Locating a chosen band gap among crystals of space group F222 that contain oxygen

The search concerns 10 crystals of space group F222 that contain oxygen, and the goal is a band gap of 3.5 eV, within 0.2 eV. With PBE in VASP 6.6.1, the candidates are calculated one at a time.

As a starting point, the mean nearest-neighbour distance of each candidate is taken from earlier calculations and shown in the table.

| candidate | mean nearest-neighbour distance (Å) |
|---|---|
| VAlAg4O6 | 1.99 |
| SiGeO4 | 1.67 |
| SnSiO4 | 1.74 |
| ZrSiO4 | 1.74 |
| SiCO4 | 1.46 |
| Na4SeSO8 | 1.81 |
| TiSiO4 | 1.69 |
| Na4VAlO6 | 2.02 |
| VAlCu4O6 | 2.00 |
| HfSiO4 | 1.73 |

Previous results for crystals of space group F222 that contain oxygen indicate that a larger mean nearest-neighbour distance mostly comes with a smaller band gap. Candidates are chosen with this in mind.

The first candidate is SiCO4, whose band gap comes out at 6.2 eV. Since the value exceeds the target, the search moves to TiSiO4, whose mean nearest-neighbour distance of 1.69 Å is larger. Its result is 3.7 eV. This crystal is the one sought, and the search ends after two runs.